For In4Te2SeS (Fmm2), the question was at which pressure its density would equal 6.2 g/cm³, within 0.1 g/cm³. It was answered with PBEsol calculations run in SIESTA. Runs were possible only at 0, 1, 2 and 4 GPa.

At 0 GPa, the first result was 5.9 g/cm³.

At this point the result was too low. It is known that pressure raises the density, so the search moved to 1 GPa. This gave 6.2 g/cm³.

Since this lay within the tolerance, the search was complete.